Strain along [010] under uniaxial stress and the density of NbWMo2S8 (Cm)

For NbWMo2S8 (Cm), which strain along [010] under uniaxial stress gives a density of 5.90 g/cm³ within 0.01 g/cm³? Calculations with GFN1-xTB in tblite 0.8.0 decide. Restriction: the setting is limited to -2.4, -1.2, 0, +1.2 and +2.4 %.

The first run is at 0 % and gives 5.94 g/cm³. The value so far is too high. Since stretching a crystal usually lowers its density, the next setting is +2.4 %, on the side this indicates. It gives 5.85 g/cm³. The linear estimate is about +1.1 %, and the nearest setting available is +1.2 %. It gives 5.89 g/cm³. This is close enough to the target, and the search ends here after three runs.